## Finding the pressure that gives BaMgC2O6 (R-3c) a chosen minimum direct gap

Below, the pressure is varied for BaMgC2O6 (R-3c) until its minimum direct gap lies within 0.020 eV of 5.058 eV. The calculations were done in VASP with r2SCAN+D4. All crystal structures were first relaxed with PBE, and the calculations were then done on those structures. Calculations are available only at the following settings: 0, 4, 8, 12 and 16 GPa.

At 0 GPa, the first run gives 5.110 eV. With the first run at the edge of the range and its value too high, there is just one direction left. We continue with 4 GPa and obtain 5.019 eV. The target of 5.058 eV lies between the results for 0 GPa and 4 GPa, two neighbouring settings, and neither comes close enough. The best available is 4 GPa at 5.019 eV. Interpolating linearly between them puts the target at roughly 2.3 GPa.